Worked exercise: finding the strain along [001] under uniaxial stress that gives Si2GeN4 (P2_1/m) a chosen minimum direct gap

The task is to find the strain along [001] under uniaxial stress that brings the minimum direct gap of Si2GeN4 (P2_1/m) to 3.46 eV, within 0.01 eV. Each run is a calculation with PBE in VASP 6.6.1. The calculations are limited to the settings 0, +0.8, +1.6 and +2.4 %.

At +2.4 %, the calculation gives 3.36 eV. A first result below the target at the outermost setting leaves only one direction open. The search therefore turns to +0.8 % and finds 3.54 eV.

A straight line through the last two runs reaches the target at about +1.51 %. The nearest available setting is +1.6 %. It gives 3.46 eV. The result agrees with the target 3.46 eV within the tolerance. We stop after three runs.